Here, PBEsol calculations in VASP locate the share of Sc replaced by Al that gives Sc2O3 (R-3c) a lattice parameter a of 5.0738 Å to within 0.0300 Å. Only the settings 0, 25, 50, 75 and 100 % are available for this search.

The search begins at 25 %, which yields 5.1929 Å. Too high so far. Since one run cannot show the direction, the search tries 50 % next, which gives 5.0701 Å. With this result inside the tolerance, the search concludes after two runs.